Calculations with SevenNet-l3i5 in SevenNet are made, one candidate after another, to find which of 14 crystals that contain iridium reaches a maximum zone-centre phonon frequency without LO shift of 401.81 cm⁻¹ within 8.00 cm⁻¹.

The table below gives, for each candidate, the mean nearest-neighbour distance obtained in earlier calculations.

```
candidate    structure  mean nearest-neighbour distance (Å)
Zr3Al3PdIr2      P-62m                                2.697
IrWO5             Amm2                                1.907
TaCuIr2         P4/mmm                                2.708
Al5CuIr             Cm                                2.585
NiIrGe          P4/nmm                                2.380
Al8Ni5Cu2Ir       Cmmm                                2.512
Al4NiAg2Ir        Pmm2                                2.579
TiIr7            Fm-3m                                2.732
TaCoIr            Imma                                2.569
Ir3Sn2S2          R-3m                                2.481
CoNi2IrSi4          Pm                                2.309
CoIrMo            Imma                                2.538
Al3NiPtIr         P4mm                                2.573
NiCu2Ir           P4mm                                2.528
```

Among crystals that contain iridium, a larger mean nearest-neighbour distance has generally gone together with a lower maximum zone-centre phonon frequency without LO shift in earlier results, and the search makes use of this.

1. The search begins with NiIrGe. Its maximum zone-centre phonon frequency without LO shift is calculated to be 315.93 cm⁻¹.
2. Since the value is too low, CoNi2IrSi4 is calculated next, its mean nearest-neighbour distance (2.309 Å) being smaller. The result is 398.64 cm⁻¹.

The search thus ends with this crystal, whose value matches the target of 401.81 cm⁻¹ within the tolerance.